To find which of 12 crystals of two elements reaches a maximum zone-centre phonon frequency without LO shift of 1143.98 cm⁻¹ (within 30.00 cm⁻¹), I calculated candidates one after the other using PBEsol+D3(BJ) in VASP 6.6.1. Each candidate's mean atomic mass was known in advance:

<table>
<tr><th>candidate</th><th>mean atomic mass (u)</th></tr>
<tr><td>K2Te (antifluorite)</td><td>69</td></tr>
<tr><td>AlP (wurtzite)</td><td>29</td></tr>
<tr><td>Al2O3 (R-3c)</td><td>20</td></tr>
<tr><td>InP (zinc blende)</td><td>73</td></tr>
<tr><td>La2O3 (P-3m1)</td><td>65</td></tr>
<tr><td>AlP (zinc blende)</td><td>29</td></tr>
<tr><td>InSb (wurtzite)</td><td>118</td></tr>
<tr><td>CaO (rock salt)</td><td>28</td></tr>
<tr><td>BN (wurtzite)</td><td>12</td></tr>
<tr><td>RbBr (CsCl type)</td><td>83</td></tr>
<tr><td>AlSb (zinc blende)</td><td>74</td></tr>
<tr><td>GaP (zinc blende)</td><td>50</td></tr>
</table>

Among crystals of two elements, a higher mean atomic mass has mostly gone with a lower maximum zone-centre phonon frequency without LO shift in earlier results. That steered which candidate I picked next.

First up was InSb, with a result of 182.90 cm⁻¹.

With the result too low, Al2O3 came next because of its lower mean atomic mass (20 u). It gave 752.50 cm⁻¹.

That is too low, so the next candidate needed a lower mean atomic mass: BN, with 12 u. It gave 1124.79 cm⁻¹.

Since this is within the tolerance, this crystal is the answer, found after three runs.